**Locating a crystal with a specified band gap among crystals that contain oxygen**

Which of the 10 crystals that contain oxygen has a band gap of 5.583 eV, to within 0.200 eV? The band gap is calculated for one candidate at a time with PBE+D3 in GPAW 26.7.0. For all candidates, the mean atomic mass is available in advance:

```
candidate         mean atomic mass (u)
SiP2O7 (P6_3/m)                   20.2
SiO2 (rutile)                     20.0
Cs2HgO2 (I4/mmm)                  99.7
SnO2 (P6_222)                     50.2
CO2 (P6_222)                      14.7
AlInO3 (R32)                      38.0
Li2ZnGe2O6 (P2)                   29.1
GeO2 (P6_222)                     34.9
SiO2 (P6_222)                     20.0
Bi2SeO2 (I4/mmm)                 105.8
```

In earlier results for crystals that contain oxygen, crystals whose mean atomic mass is higher mostly have a band gap that is smaller. This trend steers the search. For the first candidate, SnO2, the result is 1.958 eV. Since the value is too low, CO2 is tried next because of its lower mean atomic mass of 14.7 u. Its result is 6.188 eV. Since the value is too high, Li2ZnGe2O6 is tried next because of its higher mean atomic mass of 29.1 u. Its result is 2.749 eV. Too low. The next choice is SiO2 (P6_222), whose mean atomic mass of 20.0 u is lower, and it yields 5.508 eV. This crystal meets the target of 5.583 eV, which concludes the search after four runs.